At which biaxial strain in the (001) plane does Si3Ge3SnC (Pm) have a density of 4.265 g/cm³? A deviation of up to 0.009 g/cm³ is accepted. The search uses PET-OMat-S calculations run in UPET. The set of accessible settings is limited to 0, +1, +2 and +3 %.

The first run is made at 0 %. It gives 4.446 g/cm³. The current value is too high. It is known that stretching a crystal usually lowers its density. The next setting is chosen on that basis. The run uses +2 %. It gives 4.328 g/cm³.

Drawing a straight line through the last two runs puts the target at about +3.1 %. The run is made at +3 %, as close as possible. It gives 4.266 g/cm³. This matches the target of 4.265 g/cm³ closely enough. The search ends.